To find where the mean nearest-neighbour distance of Sc2Ge2Te5 (P-3m1) comes to 2.9286 Å, within 0.0020 Å, we vary the biaxial strain in the (0001) plane and calculate each setting with rev-vdW-DF2 in Quantum ESPRESSO 7.5. We can compute the crystal only at 0, +1.5, +3 and +4.5 %.

The search opens at 0 % with a result of 2.9153 Å. The value so far is too low. Since stretching a crystal usually moves its atoms apart, the next run moves to +1.5 %, which gives 2.9299 Å. This result lies close enough to the target of 2.9286 Å, and the search ends after two runs.